**Adjusting the thickness of a film with (100) faces to set the mean nearest-neighbour distance of La2CuO4 (I4/mmm)**

The question here is at which thickness of a film with (100) faces the mean nearest-neighbour distance of La2CuO4 (I4/mmm) reaches 2.1574 Å, within 0.0005 Å. We answer it with MACE-MPA-0 calculations in MACE. The choice is limited to 4, 5.9, 7.9 and 9.9 Å. Runs at other settings are not possible.

We start at 5.9 Å and obtain 2.1563 Å.

This is too low, and one run does not tell us which way to go, so a second run is made at 7.9 Å. It gives 2.1576 Å. Since this is within the tolerance, we stop here.